### Finding the pressure that gives BaSrTi2O6 (P4/mmm) the wanted lattice parameter c

We want to find the pressure at which BaSrTi2O6 (P4/mmm) has a lattice parameter c of 3.9475 Å, give or take 0.0020 Å. To find it, we run PBEsol+U in SIESTA. The set of possible runs is limited to 0, 1.5, 3 and 6 GPa.

Starting at 0 GPa, the result is 3.9582 Å. The value so far is too high. We know that pressure usually shortens the lattice parameters, so the next setting should lie on the side that corrects this. That points to 3 GPa, which gives 3.9371 Å.

If we draw a straight line through the last two runs, it reaches the target at about 1.5 GPa. The nearest setting we can use is 1.5 GPa, and that gives 3.9470 Å. So the result falls within the tolerance, and the search is finished after three runs.